Calculations with HSE06@PBE, carried out in GPAW for one candidate after another, are used to find which of 9 films with (001) faces has an electron affinity of 3.1 eV within 0.1 eV. The structures used here are those obtained from a preceding relaxation with PBEsol. For every candidate the band gap is already known from earlier calculations. The table below collects these values.

<table>
<tr><th>candidate</th><th>crystal structure</th><th>film</th><th>band gap (eV)</th></tr>
<tr><td>LiGaO2(001)</td><td>P4_12_12</td><td>9.6 Å</td><td>4.4</td></tr>
<tr><td>BaSeS3(001)</td><td>P2_1/m</td><td>13.6 Å</td><td>2.0</td></tr>
<tr><td>Ca3Mo3Se4O8(001)</td><td>–</td><td>8 Å, Se at the surface</td><td>2.1</td></tr>
<tr><td>MgWO4(001)</td><td>P2/c</td><td>9.9 Å</td><td>5.0</td></tr>
<tr><td>PbTe(001)</td><td>rock salt</td><td>9.7 Å</td><td>1.1</td></tr>
<tr><td>Zn2Te3O8(001)</td><td>C2/c</td><td>5.8 Å</td><td>4.9</td></tr>
<tr><td>SnO2(001)</td><td>Pa-3</td><td>10.2 Å</td><td>2.0</td></tr>
<tr><td>PtI2(001)</td><td>P2_1/c</td><td>13.4 Å</td><td>1.2</td></tr>
<tr><td>LiI(001)</td><td>rock salt</td><td>14.8 Å</td><td>5.2</td></tr>
</table>

Earlier results for films with (001) faces show that those with a larger band gap mostly have a smaller electron affinity. This trend guides the choice of candidates. The first candidate is PtI2(001), whose electron affinity comes out at 5.2 eV. The result lies above the target. The next candidate therefore has a larger band gap, namely LiGaO2(001) at 4.4 eV, and gives 3.3 eV. The linear estimate from the last two results is a band gap of about 4.7 eV. Closest to this among those left is Zn2Te3O8(001) at 4.9 eV, giving 2.2 eV. No further candidate remains whose band gap lies between 4.4 eV and 4.9 eV, the range in which the results so far and the rule of the search locate a crystal with 3.1 eV. The best approach to it was made by LiGaO2(001), at 3.3 eV, and the search is concluded.